The question addressed here is at which pressure the lattice parameter a of CoRu3Si4 (Pm) equals 5.651 Å to within 0.002 Å. Calculations with PBE in VASP are used to answer it. The available runs are restricted to the settings 0, 2, 4 and 6 GPa.

Starting at 0 GPa, the calculation returns 5.686 Å. It is known that pressure usually shortens the lattice parameters. With the present value too high, the appropriate next setting is 2 GPa, and it gives 5.673 Å.

The last two results, joined by a straight line, reach the target at roughly 5.4 GPa. At 6 GPa, the nearest available setting, the result is 5.650 Å. The result agrees with the target of 5.651 Å within the tolerance, so no further run is needed.